The question addressed was at what strain along [100] under uniaxial stress the volume per atom of Y2Sc2AlN5 (Cm) would be 12.04 Å³, with a tolerance of 0.01 Å³. It was answered by a series of PET-MAD-S 1.6+D3(BJ) calculations in UPET. Only the settings -3.6, -2.4, -1.2 and 0 % were accessible to the calculations.

At 0 %, the initial calculation yielded 12.21 Å³. The current value was too high, and because stretching a crystal usually gives it more volume, the search turned to the side this implied. At -2.4 % the result was 12.05 Å³. The value was within the tolerance, so the search concluded after two runs.